# Search over biaxial strain in the (0001) plane for a target volume per atom of ZnCdTeSe (P3m1)

At which biaxial strain in the (0001) plane does the volume per atom of ZnCdTeSe (P3m1) come to 27.771 Å³, within 0.040 Å³? Runs with PBEsol in GPAW were made to find out. Runs were possible only at the following settings: -1, -0.5, 0, +0.5 and +1 %.

The first run, at 0 %, gave 27.880 Å³. The value so far was too high. Since stretching a crystal usually gives it more volume, the next run used -1 %, which gave 27.515 Å³.

From the last two runs, a linear estimate pointed to about -0.30 %. At -0.5 %, the nearest setting available, the result was 27.697 Å³. Neither -0.5 % nor 0 %, adjacent among the available settings, gave a result within the tolerance, although 27.771 Å³ lay between their results. Interpolating linearly between the two suggested about -0.30 %. The better result came from -0.5 %, with 27.697 Å³.